# Identifying, among crystals with the rock-salt structure, a crystal of given volume per atom

Which of 16 crystals with the rock-salt structure has a volume per atom of 30.24 Å³, within 1.00 Å³, is determined by calculating the volume per atom of one candidate at a time with LDA in VASP.

For each candidate, the mean atomic mass is known in advance. The values are as follows.

```
candidate	mean atomic mass (u)
LiH	3.97
HgS	116.33
LiCl	21.20
KCl	37.27
VH	25.98
CeN	77.06
CoSi	43.51
AlRu	64.03
CsI	129.91
CaZn	52.73
SnTe	123.16
NaCl	29.22
VSi	39.51
IrP	111.60
RbCl	60.46
RbBr	82.69
```

For crystals with the rock-salt structure, earlier results indicate that the volume per atom is mostly larger where the mean atomic mass is higher. This trend is used to select the next candidate.

Starting with HgS, the calculated volume per atom is 19.85 Å³. Since the value falls short of the target, the search moves to a higher mean atomic mass and takes CsI (129.91 u). Its result is 52.12 Å³. A linear estimate from the last two results puts the target near a mean atomic mass of 120.70 u. The nearest remaining candidate is SnTe (123.16 u), which yields 30.36 Å³. With this result the target of 30.24 Å³ is met within the tolerance, and the search among the crystals ends here.